Finding the biaxial strain in the (0001) plane that gives Si3Ge3N8 (R3) the wanted band gap

For Si3Ge3N8 (R3), the band gap should come to 3.11 eV, within 0.01 eV, and the task is to find the biaxial strain in the (0001) plane that does this. Calculations are made with PBE in VASP. For reference, the settings that can be run are -3.6, -2.4, -1.2 and 0 %. Values in between cannot be computed directly.

The run at 0 % comes out at 2.84 eV. The starting point was the extreme setting, and the value it produced was too low. Because no setting lies further out, the remaining candidates are all on one side. Running -2.4 % gives 3.08 eV. Closer, but not there yet. I continue to -3.6 % and get 3.11 eV. This lies within the tolerance of the target, so the search ends here.

Below is the full list of these runs, in the order in which they were run.

| strain (%) | band gap (eV) |
|---|---|
| 0 | 2.84 |
| -2.4 | 3.08 |
| -3.6 | 3.11 |